### Which strain along [1-100] under uniaxial stress brings Sr3CrN3 (P6_3/m) to the desired volume per atom

At which strain along [1-100] under uniaxial stress does the volume per atom of Sr3CrN3 (P6_3/m) reach 19.98 Å³, within 0.02 Å³? To answer this I ran calculations with PBE in Quantum ESPRESSO 7.5. Please keep in mind that the runs are restricted to 0, +1, +2 and +3 %.

At 0 %, the first calculation gave 19.84 Å³. With the result too low, I relied on the fact that stretching a crystal usually gives it more volume. That points towards +1 %, which gave 19.98 Å³. With this result the target is met within the tolerance, after two runs.